Task: among 13 crystals of space group P-3m1, find one with a volume per atom of 33.5 Å³ ± 0.4 Å³. Each candidate is calculated separately with r2SCAN+rVV10 in VASP. The mean atomic mass of each candidate, known beforehand, is listed below.

| candidate | mean atomic mass (u) |
|---|---|
| SiH | 14.5 |
| BTe | 69.2 |
| GaInS2 | 62.2 |
| TiMoSe4 | 76.6 |
| MgPb2SeS2 | 97.0 |
| Sb2Te3 | 125.3 |
| ZnCdSe2 | 83.9 |
| HfPtS4 | 83.6 |
| WSnSe2S2 | 87.4 |
| HfSnSe4 | 102.2 |
| Ge2P2Te5 | 93.9 |
| GeSb4Te7 | 121.1 |
| Ga2TeSe | 86.5 |

Earlier results for crystals of space group P-3m1 show that those with a higher mean atomic mass mostly have a larger volume per atom. This guides the choice of candidates.

Starting with WSnSe2S2, the volume per atom comes out at 21.9 Å³. The value falls short of the target, so the next candidate has a higher mean atomic mass. GeSb4Te7, at 121.1 u, gives 31.8 Å³. Since that is too low, Sb2Te3, with a higher mean atomic mass of 125.3 u, is next. Result: 33.5 Å³. It meets the target 33.5 Å³, and the search ends with this crystal.